Among 13 films that contain tellurium, I searched for one whose maximum atomic spin moment is 4.31 μB to within 0.10 μB. Each candidate was calculated separately with PBEsol in the unnamed plane-wave code.

From earlier calculations I already have the mean nearest-neighbour distance for every candidate, as shown in the following table.

```
candidate,crystal structure,film,mean nearest-neighbour distance (Å)
Gd10Y5Au3Te12(001),–,"9 Å, Gd at the surface",2.93
FeCoTe2(100),Imm2,7.9 Å,2.44
Mn3Cd2Te5(11-20),R3m,9.0 Å,2.68
Mn3Te2Se4(001),–,"9 Å, Te at the surface",2.46
FeSbTe(001),P2_1/c,17.6 Å,2.47
CrTe(11-20),NiAs type,6.1 Å,2.68
Mn4P3Te(100),–,"10 Å, Te at the surface",2.31
MnCoTeC(100),Pmn2_1,7.4 Å,2.01
Ba2TiMnTeSe5(10-10),–,"12 Å, Te at the surface",2.64
Cr3Te4(110),C2/m,7.5 Å,2.63
CrIn2TeO8(010),Cmmm,10.3 Å,1.95
Mn2TeSe(11-20),R3m,4.2 Å,2.50
Cr2Te3(11-20),R-3,6.8 Å,2.62
```

For films that contain tellurium, earlier results show that a larger mean nearest-neighbour distance mostly goes with a larger maximum atomic spin moment, and I choose the next candidate on that basis.

I began with Cr3Te4(110), whose maximum atomic spin moment I calculated as 3.23 μB.

The result is below the target. Next came Gd10Y5Au3Te12(001), with a larger mean nearest-neighbour distance of 2.93 Å, which gave 6.96 μB.

The result is above the target. Next came Mn3Cd2Te5(11-20), with a smaller mean nearest-neighbour distance of 2.68 Å, which gave 4.29 μB.

With this result inside the tolerance, I have found the crystal, after three runs.